Task: find the biaxial strain in the (100) plane at which B3PN2 (I-4m2) has a volume per atom of 7.59 Å³, within 0.03 Å³. The runs use PBEsol in ABINIT 10.8.3. We can run the calculation at -2, -1, 0, +1 and +2 % only.

The first run is at -1 %. It gives 7.47 Å³.

The result is too low. Recall that stretching a crystal usually gives it more volume. We therefore try +1 % and get 7.73 Å³.

The last two runs give a straight line. It reaches the target at about -0.1 %. We run at 0 %, the nearest setting, and get 7.60 Å³.

This meets the target 7.59 Å³. No further runs are needed.